The question is which of 12 crystals of three elements has a density of states near the Fermi level of 0.57 states/eV per atom, within 0.03 states/eV per atom. I calculated the density of states near the Fermi level for one candidate at a time, with vdW-DF-cx in VASP 6.6.1. The crystal structures had been relaxed beforehand with PBEsol, a different method from the one used here.

The mean atomic mass is already known for each candidate. Here it is:

| candidate | mean atomic mass (u) |
|---|---|
| ZrNbMo2 (P2/m) | 94 |
| Si2GeC (R3m) | 35 |
| Zn4CuAs3 (P-6m2) | 69 |
| TiNbN2 (C2/m) | 42 |
| HfVO4 (R-3m) | 49 |
| Fe3Co3Pt2 (Pmmm) | 92 |
| Cd4CuAs3 (P-6m2) | 92 |
| TiMoSi2 (P2_1/m) | 50 |
| CaCo2As2 (I4/mmm) | 62 |
| Si4Ge3C (Amm2) | 43 |
| HfVN2 (P-6m2) | 64 |
| NbMnPb (P-62m) | 118 |

Earlier results for crystals of three elements show that those with a higher mean atomic mass mostly have a higher density of states near the Fermi level. I used that to choose among the candidates.

The search began with TiNbN2. That gives 0.42 states/eV per atom. This falls short. TiMoSi2 has a higher mean atomic mass, 50 u, so I tried it next. It gives 0.55 states/eV per atom. So this is the crystal that meets 0.57 states/eV per atom.